### Finding the share of Cu replaced by Ag that gives CuI (zinc blende) a chosen volume per atom

The task is to find the share of Cu replaced by Ag at which the volume per atom of CuI (zinc blende) reaches 26.3 Å³, within 0.4 Å³. We answer this with PET-OMAD-S calculations in UPET. Calculations are available only at the following settings: 0, 25, 50, 75 and 100 %.

The first run, at 25 %, gives 28.1 Å³. Since the result is too high and a single point says nothing about the direction, we add a run at 50 %, which gives 29.9 Å³. Since the last step went the wrong way, we switch to 0 % and get 26.4 Å³. That is close enough to 26.3 Å³ to fall within the tolerance, and the search stops after three runs.